**A screen of point defects in crystals that contain tellurium for a given defect formation energy**

Which of 14 point defects in crystals that contain tellurium has a defect formation energy of 1.97 eV, within 0.10 eV? We calculate the defect formation energy for one candidate at a time, with PBEsol in VASP 6.6.1. The table shows the maximum shift of a host atom for each candidate. These values come from earlier calculations.

```
candidate    crystal structure                                                                                    defect  max. shift of a host atom (Å)
GeSn4Te4Se                 R3m                                         Ge-on-Sn antisite (site 4 of 4), cell of 30 atoms                           0.12
ZnCd3Te4                 P-43m                                                              Te vacancy, cell of 31 atoms                           0.78
MgZn2Te3                 P-4m2                                                Te vacancy (site 1 of 4), cell of 23 atoms                           1.03
BiSb3Te5Se                   –                                         Sb vacancy (site 3 of 3), sheet, cell of 19 atoms                           2.39
Bi2Sb2Te5Se                  –                                                Te-on-Bi antisite, sheet, cell of 20 atoms                           0.45
AgSbTe2                   R-3m                                                       Te-on-Ag antisite, cell of 28 atoms                           0.19
Cs2TeCl6                 Fm-3m                                                              Cl vacancy, cell of 35 atoms                           0.23
V2NiTe2O10                 P-1                                        O vacancy (next to 1 Te and 2 V), cell of 29 atoms                           0.46
CdTe               zinc blende                                                              Te vacancy, cell of 31 atoms                           0.90
Mg3CdTeS3                 P3m1                                Cd-on-Mg antisite (next to 1 S and 3 Te), cell of 32 atoms                           0.06
LaCeSb2Te2                P4mm                                                       La-on-Ce antisite, cell of 24 atoms                           0.05
Cd4TeSe2S                   Pm  Te-on-Se antisite (site 2 of 2), −1% biaxial strain in the (001) plane, cell of 32 atoms                           0.15
Hg4Te3Se                 P-43m                                                       Se-on-Te antisite, cell of 32 atoms                           0.12
Zn6TeSe3S2                  Pm                                                         Se interstitial, cell of 25 atoms                           1.15
```

Among point defects in crystals that contain tellurium, a larger maximum shift of a host atom mostly goes with a higher defect formation energy. Earlier results show this. It guides our choice. Our first choice is the Se interstitial in Zn6TeSe3S2. The calculated defect formation energy is 2.30 eV. The result is too high. A crystal with a smaller maximum shift of a host atom should help. We choose the Te vacancy in CdTe, at 0.90 Å, and get 2.57 eV. Against the rule of thumb, the Te vacancy in CdTe takes us away from the target. The maximum shift of a host atom is not the only factor. The search continues. With the result too high, the search moves to the O vacancy in V2NiTe2O10, whose maximum shift of a host atom of 0.46 Å is smaller, and obtains 3.08 eV. The result for the O vacancy in V2NiTe2O10 moved away from the target, against the rule of thumb. So the maximum shift of a host atom is not all that counts. We continue the search. Since the value is too high, the La-on-Ce antisite in LaCeSb2Te2 is tried next for its smaller maximum shift of a host atom of 0.05 Å. It gives -0.48 eV. Linear estimate puts the maximum shift of a host atom at about 0.33 Å, so the Cl vacancy in Cs2TeCl6 (0.23 Å) is next. It gives 1.99 eV. It is within the tolerance, so the search ends with this crystal.